Problem: find the biaxial strain in the (11-20) plane for which the calculated mean nearest-neighbour distance of CoPdSO (R3m) lies within 0.002 Å of 2.008 Å. Method: PBEsol, in Quantum ESPRESSO. Only the following settings are available for runs: -2, -1, 0, +1 and +2 %.

The run at 0 % comes first and gives 2.021 Å.

Because stretching a crystal usually moves its atoms apart, a result that is too high points toward -1 %. Running at -1 %, we obtain 2.008 Å. That is within the tolerance, and the search is complete.